I looked among 11 crystals of space group R3m for a maximum zone-centre phonon frequency without LO shift of 210 cm⁻¹, within 20 cm⁻¹. The maximum zone-centre phonon frequency without LO shift was calculated for one candidate after another, with LDA in SIESTA. Below, each candidate is listed with its known mean atomic mass.

\begin{tabular}{lr}
\hline
candidate & mean atomic mass (u) \\
\hline
MgPbTeSe & 110 \\
Mg2SbBr & 63 \\
BiAsTe2Se & 124 \\
Mg2PBr & 40 \\
MgSnSeC & 58 \\
Mg2BiBr & 84 \\
Hf2BrN2Cl & 83 \\
Al2SeS & 41 \\
Al2PN & 25 \\
ZnGeN2 & 42 \\
Mg2AsBr & 51 \\
\hline
\end{tabular}

For crystals of space group R3m, earlier results indicate that a higher mean atomic mass mostly goes with a smaller value of maximum zone-centre phonon frequency without LO shift, and I chose the candidates with this in mind.

For the first candidate, Mg2AsBr, the maximum zone-centre phonon frequency without LO shift is 336 cm⁻¹.

That is too high, so I turned next to a crystal with a higher mean atomic mass: Mg2SbBr, whose mean atomic mass is 63 u. It gives 296 cm⁻¹.

A straight line through the last two results puts the target at a mean atomic mass of about 89 u. Of the remaining candidates, Mg2BiBr comes closest (84 u), and it gives 268 cm⁻¹.

The result lies above the target, so the next candidate was MgPbTeSe, with a higher mean atomic mass of 110 u. Its result is 212 cm⁻¹.

This is the crystal sought, with a value that matches 210 cm⁻¹ within the tolerance.